## Which biaxial strain in the (001) plane yields the wanted in-plane stress for Na2PtO2 (Immm)

Task: find the biaxial strain in the (001) plane at which the in-plane stress of Na2PtO2 (Immm) reaches -1.99 GPa, within 0.40 GPa. Calculations with PBE in VASP answer this. At -2.4, -1.2, +1.2 and +2.4 % a run is possible, and at no other setting.

At +2.4 %, the first result is 3.82 GPa. The value so far is too high. Since more stretching needs more tensile stress, the next setting is -1.2 %. It gives -2.00 GPa. Close enough to -1.99 GPa. The search stops after two runs.